The aim is to find the pressure for which Al2NiRh (P4/mmm) has a Fermi velocity of 4.729 ×10⁵ m/s, with a tolerance of 0.006 ×10⁵ m/s. Each run is a calculation with PBE in VASP 6.6.1. Keep in mind that runs exist for 0, 1.5, 3, 4.5 and 6 GPa only.

We start at 3 GPa, which gives 4.717 ×10⁵ m/s. This value is too low. With only one run we cannot tell in which direction to move, so we try 0 GPa next and get 4.658 ×10⁵ m/s.

The value moved in the wrong direction. A run on the other side, at 4.5 GPa, gives 4.745 ×10⁵ m/s. The closest result is 4.717 ×10⁵ m/s, obtained with 3 GPa. That setting and its neighbour form the pair 3 GPa and 4.5 GPa, whose results bracket 4.729 ×10⁵ m/s without either falling within the tolerance. A straight line between them meets the target at approximately 3.6 GPa.